The question was what pressure brings the volume per atom of K2Te (antifluorite) to 40.14 Å³, give or take 0.60 Å³. I searched for the answer with PBE in CP2K 2026.2. Runs are possible only at 0, 1, 2 and 4 GPa.

I started at 0 GPa and got 46.78 Å³. The value so far was too high. Since pressure lowers the volume per atom, I knew which side to go to, and the next run at 1 GPa gave 43.77 Å³. A linear estimate from the two latest runs gives about 2.2 GPa. The nearest available setting is 2 GPa, and there the result was 41.54 Å³. The direction was right but the step too small, so the next run was at 4 GPa, which gave 38.33 Å³. I could not find a setting within the tolerance. The target, 40.14 Å³, lies between what I got for 2 GPa and for 4 GPa, which are next to each other in the list. 2 GPa is closer, with 41.54 Å³, and linear interpolation suggests the target would be reached near 2.9 GPa.